A target band gap among crystals that contain silicon

The question is which of 10 crystals that contain silicon reaches a band gap of 4.95 eV, with a tolerance of 0.20 eV. r2SCAN calculations in Quantum ESPRESSO 7.5 test one candidate at a time. The calculations start from structures already relaxed with PBEsol. Each candidate comes with a known mean atomic mass:

```
candidate     structure  mean atomic mass (u)
Ir3RuSi8           Cmmm                 75.20
TiSi2O6              C2                 22.23
Ni2Si              Pnma                 48.49
MgSiO3              R3c                 20.08
TiSiO4             Cmmm                 23.32
LaRu3Si2         P6/mmm                 83.05
TiSiO4            F-43m                 23.32
SiO2         P2_12_12_1                 20.03
NiPdSi     half-Heusler                 64.40
NiSi          NiAs type                 43.39
```

For crystals that contain silicon, earlier results show that the band gap is mostly smaller when the mean atomic mass is higher, so the next candidate is chosen with that in mind.

NiSi comes first. Its band gap is 0.00 eV. That lies below the target. Choosing a lower mean atomic mass leads to SiO2, at 20.03 u, which gives 6.15 eV. That lies above the target. Choosing a higher mean atomic mass leads to TiSiO4 (F-43m), at 23.32 u, which gives 4.76 eV. This crystal is the one that was looked for, so the search ends here.